### Picking out a crystal of wanted volume per atom from crystals that contain tantalum

We search 13 crystals that contain tantalum for one with a volume per atom of 10.578 Å³, within 0.300 Å³, computing candidates one by one with LDA in VASP. For guidance, the known mean atomic mass of every candidate is listed here.

| candidate | structure | mean atomic mass (u) |
|---|---|---|
| Ti4TaC5 | I4/mmm | 43.2 |
| Ta2N | P-31m | 125.3 |
| TaNbH2O6 | R-3 | 37.2 |
| Ta4TeSe7 | P3m1 | 117.0 |
| TaV5Si2C4 | P-3m1 | 45.0 |
| TaSiP | P4/nmm | 80.0 |
| LaMg2TaO6 | C2/m | 46.4 |
| Ta2VSbO10 | Pm | 49.6 |
| Ti2TaPd3Ge3 | Amm2 | 90.4 |
| TaNbO4 | Cmmm | 56.3 |
| Zr6HfTaSi8 | Pm | 70.7 |
| TaAlO4 | P-4m2 | 45.3 |
| NaTaNbCuO6 | R3 | 45.6 |

Guiding the search is a trend seen earlier in crystals that contain tantalum, whose members with a higher mean atomic mass mostly show a larger volume per atom.

A first run on TaNbH2O6 yields 8.725 Å³.

The value lies below the target. Next is TaNbO4, whose mean atomic mass of 56.3 u is higher, and it gives 11.634 Å³.

The linear estimate from the last two results is a mean atomic mass of about 49.4 u. Ta2VSbO10, with 49.6 u, is nearest among those left and gives 11.490 Å³.

With the result too high, we turn to Ti4TaC5, which has a lower mean atomic mass (43.2 u). Result: 9.983 Å³.

A linear estimate based on the last two results gives a mean atomic mass of about 45.7 u. Of the remaining crystals, NaTaNbCuO6 is closest at 45.6 u, and its result is 11.014 Å³.

The value lies above the target. Next is TaV5Si2C4, whose mean atomic mass of 45.0 u is lower, and it gives 10.556 Å³.

That matches the target of 10.578 Å³, and the search among crystals stops here.